### A crystal with a given minimum direct gap among crystals that contain magnesium

We search 13 crystals that contain magnesium for a minimum direct gap of 4.64 eV, within 0.09 eV. Each candidate is calculated in turn with optB88-vdW in SIESTA. Relaxation of the structures was done earlier with PBEsol, not with the method used here.

We already have the mean atomic mass for every candidate, as follows.

```
candidate   structure  mean atomic mass (u)
Mg5Cd2O7         R-3m                    33
MgZn3Se2S2       P3m1                    55
MgCdTe2         I-42d                    98
CaMg2Sb2        P-3m1                    66
MgSnO3            R-3                    38
ScAlMgO4          R3m                    23
MgCrO4           Cmcm                    23
MgSe         wurtzite                    52
MgTiO3            R-3                    24
MgZn2O3            Cc                    34
Mg5Zn2O7         R-3m                    26
Ba2MgHgO4      P4/mmm                    70
Mg2SiSnN4         I-4                    31
```

Among crystals that contain magnesium, earlier results link a higher mean atomic mass to a smaller minimum direct gap in most cases. We use this to choose.

A first calculation on MgSe gives 2.85 eV. The value is below the target, so we pick a lower mean atomic mass. ScAlMgO4 has 23 u and gives 4.59 eV. This crystal matches the target. No further candidates are needed.